This section describes a search over 12 crystals that contain barium. The target is a maximum zone-centre phonon frequency without LO shift of 223 cm⁻¹, with a tolerance of 30 cm⁻¹, and each maximum zone-centre phonon frequency without LO shift is computed with HISS in the unnamed code, one candidate at a time. Earlier calculations provide the volume per atom of every candidate, as summarized in the following table.

| candidate | structure | volume per atom (Å³) |
|---|---|---|
| BaO | P6_3/mmc | 24.52 |
| Ba2TaFeO6 | Fm-3m | 13.13 |
| BaSrHf2O6 | Imm2 | 14.02 |
| BaPb2 | CdI2 type | 37.63 |
| BaMgGa3 | I-4m2 | 23.62 |
| BaMgAl3 | I-4m2 | 24.98 |
| BaSi2 | CdI2 type | 25.33 |
| CsBaBr3 | Pnma | 41.84 |
| BaGe2 | CdI2 type | 27.51 |
| Ba2GeO4 | I4/mmm | 14.55 |
| BaMgSi3 | I-4m2 | 22.15 |
| BaSrZr2O6 | Imm2 | 14.18 |

In crystals that contain barium, as earlier results show, the maximum zone-centre phonon frequency without LO shift mostly decreases as the volume per atom becomes larger. This served as our guide in the search. Our first candidate, Ba2GeO4, gives a maximum zone-centre phonon frequency without LO shift of 572 cm⁻¹. Too high, so we move to a larger volume per atom. The candidate BaMgAl3 has 24.98 Å³ and gives 323 cm⁻¹. A linear estimate from the last two results gives a volume per atom of about 29.17 Å³. The closest remaining candidate is BaGe2, at 27.51 Å³. It gives 230 cm⁻¹. Since this crystal meets the target, we stop here.